### Screening of crystals of two elements for a chosen value of the density

Using SIESTA at the AM05 level, I search 12 crystals of two elements for a density of 3.8 g/cm³, with a tolerance of 0.5 g/cm³, calculating one candidate at a time.

Below, the candidates are listed with their mean atomic mass, which is already known.

| candidate | mean atomic mass (u) |
|---|---|
| Hf2Au (I4/mmm) | 185 |
| Al3Ag (I4/mmm) | 47 |
| ZnS (P6_3mc) | 49 |
| CuRh (P4/mmm) | 83 |
| Al2O3 (C2/m) | 20 |
| MgF2 (rutile) | 21 |
| LiLa3 (Cu3Au type) | 106 |
| RuS2 (Pa-3) | 55 |
| PbS (NiAs type) | 120 |
| HgS (P4_2/mnm) | 116 |
| LiC (Immm) | 9 |
| TaN (P-62m) | 97 |

I guide the selection by a trend seen in earlier results for crystals of two elements: a higher mean atomic mass mostly comes with a higher density. TaN is calculated first and gives 14.5 g/cm³. The value lies above the target, so I select LiC, with a lower mean atomic mass of 9 u. I find 1.3 g/cm³. Following a straight line through the last two results, the target should lie near a mean atomic mass of 26 u. The closest remaining candidate, MgF2 at 21 u, gives 3.0 g/cm³. With the result below the target, I move to ZnS, whose mean atomic mass of 49 u is higher. The calculation gives 4.2 g/cm³. This crystal matches the target of 3.8 g/cm³ within the tolerance, so it is the one I was looking for. The search took four runs.